# Searching crystals that contain tellurium for a given minimum direct gap

The search covers 11 crystals that contain tellurium and seeks a minimum direct gap of 0.313 eV, within 0.030 eV. Each step is one rVV10 calculation in VASP. From earlier calculations, the candidates have the following mean nearest-neighbour distances:

\begin{tabular}{lr}
\hline
candidate & mean nearest-neighbour distance (Å) \\
\hline
BiTeS2 (C2) & 2.6494 \\
SbTeS2 (P1) & 2.5191 \\
TeH5C5N3 (P-1) & 1.2190 \\
ZnPbTeSe (R3m) & 2.7439 \\
Mo2Te3Se (P3m1) & 2.7094 \\
MoTeSe (P-3m1) & 2.6470 \\
GeBi2Te4 (R-3m) & 3.0964 \\
TeH4CN2 (P2\_1/c) & 1.2012 \\
GeBi3SbTe7 (P3m1) & 3.1124 \\
Ge7SnTe8 (Cm) & 2.8925 \\
GeSnTeSe (R3m) & 2.8973 \\
\hline
\end{tabular}

For crystals that contain tellurium, a larger mean nearest-neighbour distance has mostly gone with a smaller minimum direct gap in earlier results, and the choice follows this.

First candidate: GeSnTeSe, with 0.494 eV. Since the value is too high, the next candidate has a larger mean nearest-neighbour distance: GeBi2Te4, with 3.0964 Å. Result: 0.492 eV. To lower the result, the next crystal has a larger mean nearest-neighbour distance: GeBi3SbTe7, 3.1124 Å, giving 0.311 eV. GeBi3SbTe7 gives 0.311 eV and meets the target. In all, three runs were needed.